Here I determine the strain along [110] under uniaxial stress at which SiO2 (rutile) reaches a band gap of 6.395 eV, within 0.020 eV, by calculation with r2SCAN in the unnamed code. For the calculations, I am limited to -1.2, 0, +1.2 and +2.4 %.

Starting at 0 %, I get 6.512 eV.
The value is above the target. To learn which direction lowers it, I run a second point at +1.2 % and get 6.396 eV.
This is within the tolerance, so the search ends here after two runs.